The search concerns 10 crystals of three elements, and the goal is a maximum zone-centre phonon frequency without LO shift of 237.41 cm⁻¹, within 20.00 cm⁻¹. With r2SCAN in VASP 6.6.1, the candidates are calculated one at a time. For every candidate the volume per atom is already known from earlier calculations. The table below collects these values.

```
candidate  structure  volume per atom (Å³)
Zr2CN          P-3m1                12.599
PbTiO3          P4mm                12.873
Al3Sb2P        I-4m2                26.226
Cd3TeSe2        P3m1                30.971
TaNbN         P4/nmm                13.118
Cd2HgS3        I-4m2                25.688
GaIn2As3       I-4m2                26.514
AlIn4Sb5       I-4m2                34.012
CsBiF4          R-3m                19.803
Sc2GaN3         Immm                10.854
```

For crystals of three elements, earlier results link a larger volume per atom to a lower maximum zone-centre phonon frequency without LO shift in most cases. The choice of the next candidate follows this rule.

The search starts with Cd2HgS3. Its maximum zone-centre phonon frequency without LO shift is 282.53 cm⁻¹. This is too high, so a crystal with a larger volume per atom comes next: GaIn2As3, with 26.514 Å³. It gives 242.32 cm⁻¹. That matches the target of 237.41 cm⁻¹ within the tolerance, so this is the crystal that was looked for.